# Setting the pressure to hit a target lattice parameter a for CoSbO3 (P4mm)

The lattice parameter a of CoSbO3 (P4mm) should come to 3.627 Å, within 0.001 Å. I searched for the pressure that does this, using PET-OMAD-S in UPET. The calculations can only be done at 0, 3, 6 and 9 GPa, so those are the values to pick from.

I started at 0 GPa. That gave 3.635 Å.

The value so far is too high. We know that pressure usually shortens the lattice parameters. So I tried 6 GPa next. It gives 3.627 Å.

This lies within the tolerance of the target. The search took two runs.